# Determination of the biaxial strain in the (0001) plane that yields a prescribed volume per atom in Ge3Sn (P-3m1)

For Ge3Sn (P-3m1), the biaxial strain in the (0001) plane giving a volume per atom of 29.21 Å³ within 0.10 Å³ is searched for, using PBE as implemented in CP2K 2026.2. The settings considered here are restricted to 0, +1.5, +3 and +4.5 %.

The search is begun at +3 %, where 28.49 Å³ is found. It is known that stretching a crystal usually gives it more volume. With the current value too low, the calculation was therefore repeated at +4.5 %, which yielded 29.22 Å³. The target is thus reached within the tolerance, and the search was completed after two runs. Exactly 29.21 Å³ is estimated, by interpolation between the runs, to lie at about +4.48 %.